**Progress on screening sheets that contain selenium by net spin moment per atom**

This search goes through 12 sheets that contain selenium looking for a net spin moment per atom of 0.08 μB, within 0.02 μB. We run PBEsol in GPAW 26.7.0 on one candidate at a time. We already have the mean nearest-neighbour distance for all candidates from earlier work, as follows.

```
candidate   mean nearest-neighbour distance (Å)
CrAsSe4                                   2.471
NbCrSeS3                                  2.375
Mn4TeSe3                                  2.370
Mn2TeSe                                   2.404
V2TeSe3                                   2.503
Zr2TiMoSe8                                2.574
CrSeS                                     2.356
Hf3VSe7S                                  2.561
HfVSe4                                    2.540
VPtSe2S2                                  2.414
HfVSe2S2                                  2.446
V2TeSe2                                   2.519
```

Previous calculations on sheets that contain selenium show a pattern: where the mean nearest-neighbour distance is larger, the net spin moment per atom is mostly smaller. This steers our choice.

1. Starting with CrSeS, we get a net spin moment per atom of 0.71 μB.
2. To bring the value down to the target, we chose a crystal with a larger mean nearest-neighbour distance, namely Zr2TiMoSe8 at 2.574 Å. The result is 0.07 μB.

This crystal meets the target of 0.08 μB, which completes the search.